Aim of these runs: find the strain along [1-100] under uniaxial stress at which the volume per atom of AlCu (WC type) comes to 13.237 Å³ within 0.009 Å³. Method: PBEsol, program: SIESTA 5.4.2. I can only run the calculations at -1, 0, +1 and +2 %.

First run at 0 %: 13.265 Å³. The last result is too high, and stretching a crystal usually gives it more volume. I therefore chose -1 % as the next setting. Result: 13.219 Å³. Neither -1 % nor 0 % gets within the tolerance of the target, although 13.237 Å³ lies between their results and no setting lies between them. I record -1 % as closest, at 13.219 Å³. By linear interpolation, 13.237 Å³ would be reached at about -0.6 %.